Among 13 crystals that contain phosphorus, one was sought with a band gap of 7.819 eV, within 0.200 eV. The LDA calculations, run in GPAW with local orbitals, took one candidate at a time. The structures used here had first been relaxed with PBEsol.

Each candidate's mean atomic mass was already available and is listed below.

```json
[
  {"candidate": "GaPO4 (I-4)", "mean atomic mass (u)": 27.45},
  {"candidate": "Al2InBP4 (Pmm2)", "mean atomic mass (u)": 37.94},
  {"candidate": "AlGa2P3 (P3m1)", "mean atomic mass (u)": 43.23},
  {"candidate": "BPO4 (I-4)", "mean atomic mass (u)": 17.63},
  {"candidate": "Al2InBSb2P2 (Pmm2)", "mean atomic mass (u)": 60.63},
  {"candidate": "Ba2SrP2O8 (R-3m)", "mean atomic mass (u)": 42.48},
  {"candidate": "Ga2InP3 (P3m1)", "mean atomic mass (u)": 57.86},
  {"candidate": "InP (zinc blende)", "mean atomic mass (u)": 72.90},
  {"candidate": "CaBe2P2 (P-3m1)", "mean atomic mass (u)": 24.01},
  {"candidate": "Al2InBSbP3 (Pmm2)", "mean atomic mass (u)": 49.28},
  {"candidate": "GaInP2 (Pmn2_1)", "mean atomic mass (u)": 61.62},
  {"candidate": "LiMgP (half-Heusler)", "mean atomic mass (u)": 20.74},
  {"candidate": "AlPO4 (I-4)", "mean atomic mass (u)": 20.33}
]
```

For crystals that contain phosphorus, earlier results suggested that a higher mean atomic mass usually meant a smaller band gap, so the search followed that lead.

The search began with Al2InBP4, which gave 0.496 eV. That was too low, so the next candidate had a lower mean atomic mass: BPO4, with 17.63 u. It gave 7.702 eV. With that result, the search had found its crystal after two runs.